Which of 10 crystals that contain lead reaches a formation energy of -2.547 eV/atom, within 0.100 eV/atom? Each candidate is calculated in turn with MACE-MPA-0 in MACE. The following table gives, for each candidate, the volume per atom obtained in earlier calculations.

```
candidate,volume per atom (Å³)
CaGe2PbO6 (Fm-3m),11.519
Li2PbO3 (Cmc2_1),12.991
Au2PbP2 (Cmcm),21.716
YPbPTe (P4/mmm),28.926
CaTi2PbO6 (Pmm2),13.796
Ba2ZrPbO6 (P4/mmm),15.914
ZrRuPb2O6 (I4/m),13.659
Zn3PbTe2Se2 (Pm),29.998
Mg2In2HgPb (Pm),25.425
BaSrTiPbO6 (Cm),14.189
```

Since earlier results for crystals that contain lead mostly pair a larger volume per atom with a higher formation energy, the search is steered accordingly. First, Zn3PbTe2Se2 is calculated, giving -0.474 eV/atom. Since the result is too high, Ba2ZrPbO6 is taken next, with its smaller volume per atom of 15.914 Å³. It gives -2.611 eV/atom. This is the crystal in question, and no further candidates need be examined.